For PdCu3N (Pm-3m), the biaxial strain in the (110) plane yielding a density of 9.327 g/cm³ to within 0.020 g/cm³ is sought. PBEsol calculations with SIESTA are used for this purpose. Calculations were restricted to -1.5, 0, +1.5 and +3 %.

A value of 8.897 g/cm³ results from the initial calculation at +3 %.

+1.5 % was tried next, because the value so far was too low and stretching a crystal usually lowers its density. It gave 9.036 g/cm³.

A straight line through the last two runs reaches the target at about -1.6 %. The nearest available setting, -1.5 %, gives 9.319 g/cm³.

The target of 9.327 g/cm³ is thus met within the tolerance, and no further runs were required.

The runs are summarized below in chronological order.

\begin{tabular}{lr}
\hline
strain (\%) & density (g/cm³) \\
\hline
3 & 8.897 \\
1.5 & 9.036 \\
-1.5 & 9.319 \\
\hline
\end{tabular}